Here's a search for the pressure at which Mg2Sn (antifluorite) has a volume per atom of 23.684 Å³ (tolerance 0.050 Å³). All runs are LDA, done in GPAW 26.7.0. Keep in mind that runs are only possible at 0, 0.5, 1 and 2 GPa, so the answer has to be one of those settings.

The first run, at 0 GPa, gives 24.618 Å³. As the value is too high and pressure lowers the volume per atom, the search shifts to 1 GPa. That run gave 24.120 Å³. From the last two runs, a linear estimate gives about 1.88 GPa. The next run is at 2 GPa, the closest setting available, and it gives 23.669 Å³. This one is inside the tolerance, which ends the search.